AlN (wurtzite): determination of the biaxial strain in the (0001) plane that yields a specified volume per atom

Calculations with PBE+D4 in CP2K 2026.2 were used to establish at which biaxial strain in the (0001) plane the volume per atom of AlN (wurtzite) comes to 10.34 Å³, with a tolerance of 0.02 Å³. Calculations are available only at -1.5, -0.75, 0, +0.75 and +1.5 %.

An initial calculation at +1.5 % resulted in 10.56 Å³.

Because stretching a crystal usually gives it more volume, a result that is too high indicates on which side the next setting lies. +0.75 % was therefore run, giving 10.46 Å³.

A linear estimate from the last two results places the target near −0.15 %. The closest available setting is 0 %, which gave 10.35 Å³.

This is within the tolerance of the target, and the search was ended after three runs.